The aim here is to find the pressure at which the density of YTaO4 (P-4m2) reaches 8.26 g/cm³, within 0.01 g/cm³. This is done with calculations using PBEsol in VASP 6.6.1. It should be kept in mind that runs are possible only at 0, 1.5, 3 and 4.5 GPa.

At 4.5 GPa, the first calculation gives 8.41 g/cm³. At this stage the value is too high. Since pressure raises the density, the search moved to 3 GPa, and the calculation there gave 8.34 g/cm³. From the last two runs, a straight line would reach the target near 1.3 GPa. Since the nearest available setting is 1.5 GPa, the next run uses it and gives 8.28 g/cm³. The result is closer but still short of the target, so the next run is at 0 GPa, further in the same direction. It gives 8.22 g/cm³. The search ends without a match. The results for 0 GPa and 1.5 GPa bracket the target of 8.26 g/cm³, but both are outside the tolerance, and there is no setting between them. The nearest result is 8.28 g/cm³, from 1.5 GPa. Drawing a straight line between the two results gives an estimate of about 1.0 GPa for the target.

To make the steps easier to follow, every run described above is listed in the table below in the order it was made.

| pressure (GPa) | density (g/cm³) |
|---|---|
| 4.5 | 8.41 |
| 3 | 8.34 |
| 1.5 | 8.28 |
| 0 | 8.22 |